We look for a crystal with a density of 5.29 g/cm³, allowing 0.06 g/cm³, among 11 crystals that contain selenium. One candidate at a time is calculated with PET-MAD-S 1.6+D3(BJ) in UPET. For all candidates the mean atomic mass is known beforehand. The table below gives it.

| candidate | structure | mean atomic mass (u) |
|---|---|---|
| Bi2Sb2Se3S3 | Pm | 99 |
| In4Se3S | Cm | 91 |
| ZrHfSe2O2 | Pmm2 | 77 |
| Sn3SeS5 | Cm | 66 |
| Cd3HgSe2S2 | Pmm2 | 95 |
| BiSb3Te4Se2 | Pm | 124 |
| In2SeS | P2_1/m | 85 |
| Mo4Se7S | P3m1 | 81 |
| In2SeS | P-6m2 | 85 |
| WTeSe | P3m1 | 130 |
| Zn4HgSe2S3 | R3m | 72 |

To choose among the candidates, we use what earlier results for crystals that contain selenium show: a higher mean atomic mass mostly comes with a higher density.

The search starts with In2SeS (P-6m2), which gives 5.11 g/cm³. Because this is too low, we try In4Se3S, which has a higher mean atomic mass (91 u), and obtain 5.30 g/cm³. That is within the tolerance of the target, and this crystal is the one we wanted.